## Finding a target formation energy among crystals that contain cadmium

Here is how I searched the 13 crystals that contain cadmium for one with a formation energy of -0.44 eV/atom, to within 0.07 eV/atom. Each formation energy was calculated separately with SevenNet-l3i5 in SevenNet.

The table below lists the volume per atom of each candidate, taken from earlier calculations.

| candidate | structure | volume per atom (Å³) |
|---|---|---|
| Mn4ZnCdS8 | F-43m | 17.521 |
| ZnCd3Sn2O8 | Pm | 12.850 |
| ScInCd3O6 | R3m | 15.234 |
| Mg7ZnCd2Te10 | Pm | 34.461 |
| CdAl2O4 | Cmcm | 9.832 |
| HgCdSe2 | P4/mmm | 24.183 |
| Ca2CdGe | Fmmm | 25.925 |
| MgSc6CdC2 | Fm-3m | 19.180 |
| Cd3BN3 | P4/mmm | 14.076 |
| CdCu2SiTe4 | Ama2 | 28.658 |
| MgGa3InCdO8 | R3m | 12.017 |
| Mg2CdO3 | P3m1 | 13.810 |
| MgCd2Se3 | P6_3mc | 28.992 |

Earlier results for crystals that contain cadmium show that those with a larger volume per atom mostly have a higher formation energy, and I used this to guide the choice.

The first candidate was CdCu2SiTe4, with a formation energy of -0.17 eV/atom. To bring the value down, the next candidate needed a smaller volume per atom, so I took Ca2CdGe (25.925 Å³), which gave -0.47 eV/atom. This is therefore the crystal the search was meant to find, reached after two runs.